# Adjusting strain along [1-100] under uniaxial stress to reach a set volume per atom for ZnAlSbTe (R3m)

At which strain along [1-100] under uniaxial stress does the volume per atom of ZnAlSbTe (R3m) reach 29.338 Å³, within 0.030 Å³? This is answered with r2SCAN calculations in the unnamed code. Calculations can be carried out only at the following settings: -2, -1, 0, +1 and +2 %.

The search starts at 0 %, which gives 29.037 Å³.

So far the result is too low, and stretching a crystal usually gives it more volume. This points to +1 % as the next setting, which yields 29.181 Å³.

From a linear estimate through the last two runs, the target lies near +2.1 %. The run at +2 %, the closest available, gives 29.326 Å³.

That result lies within the tolerance, so the search stops here after three runs.